Tuning the mean nearest-neighbour distance of In2Ni3Au (P6/mmm) by means of the biaxial strain in the (0001) plane

The aim here is to find the biaxial strain in the (0001) plane at which In2Ni3Au (P6/mmm) has a mean nearest-neighbour distance of 2.622 Å, within 0.002 Å, using PET-OMat-S calculations in UPET. Calculations can be carried out only at -2.4, -1.6, -0.8 and 0 %, so any answer is restricted to these settings.

A first calculation at -1.6 % returns 2.597 Å. At this point the result is too low. It is known that stretching a crystal usually moves its atoms apart, so the search moves to -0.8 %, obtaining 2.610 Å. A linear estimate from the last two results puts the target at roughly -0.06 %, so the next run is at 0 %. It gives 2.622 Å. This meets the target of 2.622 Å within the tolerance, which concludes the search.

The following table records each of the runs in turn, from first to last.

```json
[
  {"strain (%)": -1.6, "mean nearest-neighbour distance (Å)": 2.597},
  {"strain (%)": -0.8, "mean nearest-neighbour distance (Å)": 2.610},
  {"strain (%)": 0, "mean nearest-neighbour distance (Å)": 2.622}
]
```